Selecting from crystals of three elements by density

Runs with PET-OMat-S in UPET 0.3.1 are used to find a crystal with a density of 3.470 g/cm³, within 0.200 g/cm³. There are 15 crystals of three elements to choose from, and they are calculated one at a time.

The table below lists the known mean atomic mass of each candidate.

| candidate | mean atomic mass (u) |
|---|---|
| LaAlGa (P-6m2) | 78.54 |
| BaMoS3 (P6_3/mmc) | 65.89 |
| LaYAl4 (F-43m) | 55.96 |
| Pb4Te3Se (P4/mmm) | 161.32 |
| Zr3Hf3N4 (Cm) | 86.52 |
| Mn2Ni3Pd3 (P4mm) | 75.65 |
| Rb2TeF6 (Fm-3m) | 45.84 |
| CoNi3Si8 (Pmmm) | 38.31 |
| Ta2Nb3As5 (C2/m) | 101.52 |
| Li2CeAs2 (P-3m1) | 60.77 |
| Zr5AgSb3 (P6_3/mcm) | 103.25 |
| Nb3P2C (R32) | 58.78 |
| Pd2PbO3 (Cmmm) | 78.01 |
| Rh6SiGe (P4/mmm) | 89.77 |
| TaMnO4 (C2/m) | 49.98 |

Within crystals of three elements, the density is mostly higher where the mean atomic mass is higher. This rule from earlier results directs the search.

The first candidate is Li2CeAs2. Its density comes out as 4.646 g/cm³. The result is too high. So the search turns to a lower mean atomic mass. The choice is Rb2TeF6, at 45.84 u. Its result is 3.585 g/cm³. The target of 3.470 g/cm³ is reached within the tolerance. This crystal is the answer, found after two runs.